The aim was to find, among 10 crystals of two elements, a crystal with a refractive index of 2.813 within 0.060. Calculations used PBE+D3(BJ) in Quantum ESPRESSO, one candidate after another. The structures used here had been relaxed with PBEsol. Earlier calculations give the minimum direct gap of every candidate. These values are listed below.

| candidate | minimum direct gap (eV) |
|---|---|
| RbCl (rock salt) | 5.1 |
| Cs2O (R-3m) | 1.6 |
| La2O3 (P-3m1) | 4.0 |
| GaN (wurtzite) | 2.0 |
| MgF2 (rutile) | 7.1 |
| GaP (zinc blende) | 1.9 |
| NaCl (rock salt) | 5.2 |
| BN (wurtzite) | 8.4 |
| BP (zinc blende) | 3.4 |
| AlP (zinc blende) | 3.2 |

The choice of candidates followed a trend from earlier results for crystals of two elements. In these, the refractive index mostly falls as the minimum direct gap rises.

1. For La2O3, the first candidate, the refractive index is 2.189.
2. The result falls short of the target. GaP, with its smaller minimum direct gap of 1.9 eV, gives 3.211.
3. A straight line through the last two results points to a minimum direct gap near 2.7 eV. The nearest candidate left is AlP (3.2 eV), and it gives 2.850.

This crystal meets the target of 2.813, and the search ends.